Matching a target band gap among crystals of space group Cm

Candidates from a set of 14 crystals of space group Cm are calculated one at a time with r2SCAN+D3(BJ)-ATM in the unnamed plane-wave code, until one shows a band gap of 3.3 eV within 0.2 eV. The table below lists the mean atomic mass of each candidate, which is known beforehand.

```
candidate,mean atomic mass (u)
In6Sb2As3P,99
AlGa3As2P2,56
Ga7AsP6,53
AlGaIn2AsP3,62
Ga2SiGeO7,32
Sn2SeS3,69
Sn4Se5S3,80
TaNbAl2O8,38
Mg2Zn3CdO6,38
In2SiGeO7,40
ZrTi3O8,30
Al2SiGeO7,24
Ga4Te2SeS,81
Hf2NbWO8,63
```

Among crystals of space group Cm, a higher mean atomic mass mostly goes with a smaller band gap in earlier results. We use this trend to choose the next candidate. A first calculation for Ga4Te2SeS gives 1.1 eV. Being below the target, this points to a crystal with a lower mean atomic mass, and Ga7AsP6, at 53 u, yields 1.8 eV. Since the result is too low, the next candidate has a lower mean atomic mass. For ZrTi3O8 (30 u), we obtain 3.3 eV. This crystal meets the requirement, and no further candidates need checking.